The question for WTeSe (single layer) is which biaxial strain in its plane gives a band gap of 1.234 eV within 0.030 eV. Runs with rev-vdW-DF2 in CP2K settle it. Only the settings 0, +1.2, +2.4 and +4.8 % can be computed, and the search is restricted to them.

At 0 %, the first result is 1.379 eV. Run one was made at the edge of the available settings. Its value was too high, which leaves settings on one side only. Setting +2.4 % comes next and gives 1.101 eV. Drawing a straight line through the last two points gives about +1.3 %. The nearest setting we can use, +1.2 %, yields 1.245 eV. This is within the tolerance, so the search stops here.